## Search over strain along [0001] under uniaxial stress for a set minimum direct gap in CrSi2 (P6_422)

Question: which strain along [0001] under uniaxial stress brings the minimum direct gap of CrSi2 (P6_422) to 0.763 eV, within 0.005 eV? Method: r2SCAN in VASP 6.6.1. The choice of setting is limited to -2.4, -1.2, 0, +1.2 and +2.4 %.

Starting at 0 % gives a value of 0.787 eV.

The value is above the target. A second run at -1.2 % is needed to find the direction. It gives 0.760 eV.

That is within the allowed distance from 0.763 eV. The search is complete.

By interpolation, exactly 0.763 eV corresponds to about -1.07 %.